The question for HfPbO3 (Pbam) is this: at which strain along [010] under uniaxial stress does its transverse strain come to 0.24 %, within 0.04 %? Calculations with CHGNet 0.3.0 in the chgnet package will tell us. In answering this, we are restricted to the settings at which a run can be made, namely -1, -0.5, +0.5 and +1 %.

At -1 %, the first calculation gives a value of 0.35 %.
To correct a value that is too high, we use the fact that a crystal that is stretched in one direction usually shrinks across it. It points to +0.5 % as the next setting, for which we find -0.16 %.
A linear estimate from the last two runs places the target near -0.68 %. The nearest setting we can use is -0.5 %, and there the calculation gives 0.17 %.
The target of 0.24 % falls between the results for -1 % and -0.5 %, two adjacent settings, and neither is close enough to count. We therefore report the closer one, -0.5 %, with 0.17 %, and note that a linear estimate puts the target at about -0.69 %.

All of the runs described above appear in the table below, which keeps them in the order in which they were made.

```
strain (%)  transverse strain (%)
-1                           0.35
0.5                         -0.16
-0.5                         0.17
```